### Finding a target electron affinity among films that contain indium

Which of 10 films that contain indium has an electron affinity of 3.793 eV, within 0.030 eV? I calculated the electron affinity with PBEsol in VASP 6.6.1, one candidate at a time. The crystal structures come from an earlier relaxation with LDA.

For each candidate, the band gap is already known from earlier calculations. I collect these values in the following table.

```
candidate,crystal structure,film,band gap (eV)
In3As2P(100),C2,18.9 Å,0.59
AlIn3As4(010),Cm,10.5 Å,0.75
AlInSbAs(11-20),P3m1,8.5 Å,1.00
ScIn3Te4(100),I-42m,12.4 Å,0.39
InGaZnO4(11-20),R3m,8.2 Å,1.47
ScInCdO4(11-20),R3m,8.5 Å,1.64
AlGaInAs3(11-20),P3m1,8.1 Å,1.02
ScInO3(10-11),R-3,13.2 Å,2.43
GaInN2(11-20),P3m1,8.3 Å,0.80
Ga2InAs3(100),Imm2,8.1 Å,0.94
```

I relied on a trend seen in earlier results for films that contain indium: where the band gap is larger, the electron affinity mostly falls. A first run for GaInN2(11-20) gives 4.581 eV. The result lies above the target, so the next candidate was ScInCdO4(11-20), with a larger band gap of 1.64 eV. Its result is 3.794 eV. So this is the crystal that the search was meant to find, reached after two runs.